# Locating a crystal with a given mean nearest-neighbour distance among crystals that contain aluminium

Using MACE with MACE-MPA-0, we calculate the mean nearest-neighbour distance of 14 crystals that contain aluminium, one at a time, looking for a value of 2.664 Å within 0.030 Å. The mean atomic mass needs no calculation, as it is known for all candidates. It is shown in the table below.

| candidate | mean atomic mass (u) |
|---|---|
| Sc3AlN4 (Cmmm) | 27 |
| AlSbO3 (cubic perovskite) | 39 |
| Al7Cu4Ir (Pmmm) | 53 |
| AlAg (I4_1/amd) | 67 |
| ScAl2BiO6 (R32) | 40 |
| Al2In2AsP3 (Pmm2) | 56 |
| AlGa2InO6 (Cm) | 38 |
| Al3Pt (R-3m) | 69 |
| MnAl2Ni (P4/mmm) | 42 |
| AlGa7As6N2 (R3m) | 62 |
| La2TiAl3O9 (Cmmm) | 37 |
| TaMn2Al (Heusler) | 79 |
| Al8Ga2SbAs5P4 (C2) | 49 |
| AlGa3Sb2P2 (Amm2) | 68 |

Previous work on crystals that contain aluminium shows that a higher mean atomic mass mostly comes with a larger mean nearest-neighbour distance, which gives us a sensible order in which to try the candidates.

1. For La2TiAl3O9, the first candidate, the calculated mean nearest-neighbour distance is 2.007 Å.
2. Since the value is too low, we try Al3Pt, whose mean atomic mass is higher at 69 u. The result is 2.655 Å.

This crystal meets the requirement, so no further candidates need to be checked.